**A hunt through crystals with the cubic perovskite structure that contain bromine for a given band gap**

Can one of 10 crystals with the cubic perovskite structure that contain bromine reach a band gap of 3.7 eV? A match within 0.1 eV counts. We test candidates one after another with PBE, run in the unnamed plane-wave code. For each candidate, the volume per atom comes from earlier calculations. They are listed here.

| candidate | volume per atom (Å³) |
|---|---|
| HfBiBr3 | 30.1 |
| BaTlBr3 | 49.4 |
| KSrBr3 | 42.9 |
| ZnTlBr3 | 29.3 |
| KMnBr3 | 30.9 |
| MoBrF3 | 19.3 |
| NaSrBr3 | 42.4 |
| RbSrBr3 | 43.2 |
| NaMgBr3 | 30.0 |
| BaNaBr3 | 49.1 |

A rule of thumb guides the next pick. In earlier results for crystals with the cubic perovskite structure that contain bromine, those with a larger volume per atom mostly have a larger band gap.

For MoBrF3, the first candidate, the band gap is 0.0 eV.

Too low. KSrBr3 has a larger volume per atom, namely 42.9 Å³, so it comes next. It gives 3.7 eV.

This is the crystal the search was looking for.